Bulk modulus as the selection criterion among crystals of space group R32 that contain nitrogen

Which of 9 crystals of space group R32 that contain nitrogen has a bulk modulus of 231.20 GPa, within 4.00 GPa? To answer this, PET-MAD-S 1.6 calculations in UPET 0.3.1 were run for one candidate at a time. For reference, the candidates' formation energies from earlier calculations were as follows.

| candidate | formation energy (eV/atom) |
|---|---|
| TaV2N3 | -1.382 |
| HfNb5N6 | -1.447 |
| TaMo2N3 | -0.733 |
| TaW2N3 | -0.558 |
| TaNb2N3 | -1.371 |
| TiNb5N6 | -1.446 |
| VW2N3 | -0.644 |
| Ta2VN3 | -1.368 |
| Ca3BBr3N2 | -1.931 |

The search drew on earlier results for crystals of space group R32 that contain nitrogen, in which a higher formation energy mostly coincided with a higher bulk modulus.

Candidate 1, TaV2N3, gave a bulk modulus of 297.69 GPa. Above target, so the search moved to a lower formation energy: Ca3BBr3N2 (-1.931 eV/atom) gave 20.53 GPa. From the last two points, a straight line gave about -1.514 eV/atom for the formation energy at the target. HfNb5N6, with -1.447 eV/atom, was nearest among those left and gave 233.46 GPa. This crystal met the target, so the search stopped here.